This search looks for the biaxial strain in the (0001) plane that gives AlGaSeS (P3m1) a volume per atom of 23.77 Å³. The tolerance is 0.06 Å³. Each run uses PBE+D3(BJ) in Quantum ESPRESSO. Only -1.2, 0, +1.2 and +2.4 % can be used. Other settings are not available for runs.

At −1.2 %, the first calculation gives 22.57 Å³. So far the result is too low. Since stretching a crystal usually gives it more volume, the search moves to +1.2 %. That run gives 23.39 Å³.

A linear estimate from the last two runs points to about +2.3 %. The closest setting that can be used is +2.4 %. The result there is 23.78 Å³. This lies within the tolerance. The search took three runs.